At which strain along [100] under uniaxial stress does the mean nearest-neighbour distance of Al13Os4 (C2/m) come to 2.557 Å? The answer is found by calculations with PBE in VASP 6.6.1. A deviation of up to 0.001 Å is accepted. Only the settings -1.5, -0.75, 0, +0.75 and +1.5 % are available for runs.

The starting setting is −1.5 %. The calculated value there is 2.552 Å. The value so far is too low. Since stretching a crystal usually moves its atoms apart, the next setting is taken from the side this points to. That setting is 0 %. It gives 2.563 Å. A straight line through the last two runs reaches the target at about −0.82 %. The nearest available setting is −0.75 %. The run at −0.75 % gives 2.557 Å. The result matches the target of 2.557 Å within the tolerance. No further runs are needed.

All runs from this workflow are collected in the following table. They appear in the order of execution.

| strain (%) | mean nearest-neighbour distance (Å) |
|---|---|
| −1.5 | 2.552 |
| 0 | 2.563 |
| −0.75 | 2.557 |